## Identifying a crystal with a specified band gap among crystals that contain zinc

This section reports on a search among 12 crystals that contain zinc for one with a band gap of 1.15 eV, with a tolerance of 0.10 eV. Each candidate is calculated in turn with PBE in CP2K. Structural relaxation had been carried out in advance with r2SCAN, and the resulting geometries were used as given.

The mean atomic mass of each candidate is already known and is listed in the following table.

```
candidate     structure  mean atomic mass (u)
Mg3Zn5S8             Pm                  41.0
MgZn2O3              Cm                  33.8
Mg3Zn5Se8            Pm                  64.5
NaZn3Al          P6/mmm                  49.2
MgZnO2            P-4m2                  30.4
Zn3Pb3Se4S2        P4mm                  99.8
Mg3Zn2Cd3Se8         Pm                  73.3
YNbZn2O6             Cc                  40.9
Mg3Zn5Te8            Pm                  88.8
ZnAl              Fd-3m                  46.2
TiZnAg2         Heusler                  82.2
ZrHfZn2O6         Fm-3m                  49.6
```

Earlier results for crystals that contain zinc show that those with a higher mean atomic mass mostly have a smaller band gap, and this guides the choice of candidates.

The search started from Zn3Pb3Se4S2, for which the calculated band gap is 0.00 eV. Because the result is too low, a candidate with a lower mean atomic mass followed, namely Mg3Zn2Cd3Se8 with 73.3 u. The calculated value is 1.20 eV. As this agrees with the target of 1.15 eV, the crystal in question is the one sought, found after two runs.